The task was to find a crystal with a transverse speed of sound of 1.4 km/s, within 0.1 km/s, among 13 crystals that contain sulfur. Calculations used PET-OMat-S in UPET, one crystal after another. We already had the mean atomic mass of all candidates. Here it is.

| candidate | structure | mean atomic mass (u) |
|---|---|---|
| BeSO4 | I-4 | 17.5 |
| Li2Cr3SO8 | R-3m | 23.6 |
| Sn3Se2S | Immm | 91.0 |
| Cd8TeSe4S3 | R3m | 89.9 |
| Pt4GeS5 | R-3m | 101.3 |
| SnPb3S4 | Cmmm | 108.6 |
| K2BiSbS4 | C2/m | 67.1 |
| Hg5TeSeS3 | R3m | 130.6 |
| Mg3Cd2TeS4 | R3m | 55.4 |
| Sn3PbS4 | Pm-3m | 86.4 |
| Mg2TeS | R3m | 52.1 |
| Zn2BeSe2S | P3m1 | 55.0 |
| Fe2SbAsS2 | P2_1 | 62.1 |

Among crystals that contain sulfur, a higher mean atomic mass had mostly gone with a lower transverse speed of sound in earlier results. We used this to choose.

1. A first calculation on Zn2BeSe2S gave a transverse speed of sound of 2.7 km/s.
2. This was too high. We picked Pt4GeS5, with a higher mean atomic mass of 101.3 u. The result was 1.7 km/s.
3. We drew a straight line through the last two results. It reached the target at a mean atomic mass of about 115.2 u. The closest remaining candidate was SnPb3S4 (108.6 u). It gave 2.0 km/s.
4. Against the rule of thumb, SnPb3S4 took us further from the target. Clearly mean atomic mass was not the only factor. The search continued. Since the value lies above the target, we take Hg5TeSeS3, whose mean atomic mass is higher at 130.6 u. Its result is 1.4 km/s.

Hg5TeSeS3 gave 1.4 km/s. That met the target of 1.4 km/s, after four runs.